The goal: among 10 films that contain oxygen, find an electron affinity of 1.7 eV. Within 0.1 eV is fine. The electron affinity comes from LDA, run in Quantum ESPRESSO, candidate by candidate.

We already know the band gap of each candidate from earlier calculations. Here they are.

| candidate | crystal structure | film | band gap (eV) |
|---|---|---|---|
| TiZnMoO6(010) | Cm | 3.7 Å | 2.8 |
| AlInCu2O4(010) | C2/m | 6.0 Å | 0.5 |
| Sc2TiSiO7(010) | Cm | 4.3 Å | 3.3 |
| TiO2(110) | rutile | 12.9 Å | 2.1 |
| MgTi2O5(001) | Cmcm | 14.8 Å | 2.3 |
| MgV2O6(110) | C2/m | 6.4 Å | 2.6 |
| LiTaO3(11-20) | R3c | 10.2 Å | 3.4 |
| Ag2O(111) | – | 8 Å, O at the surface | 0.6 |
| ZnO(100) | P4_2/mnm | 11.1 Å | 1.0 |
| NaCNO(11-20) | R3m | 5.2 Å | 4.4 |

Earlier results on films that contain oxygen tell us something. Band gaps and electron affinities mostly move in opposite directions there. A larger band gap points to a smaller electron affinity. That guides the search.

The first run is Ag2O(111), and it gives 4.8 eV. That's above the target. We go for a larger band gap: LiTaO3(11-20), with 3.4 eV. Result: 3.8 eV. The value is too high, so we move to a larger band gap. We take NaCNO(11-20) (4.4 eV) and get 1.8 eV. That is close enough to 1.7 eV. We are done after three runs.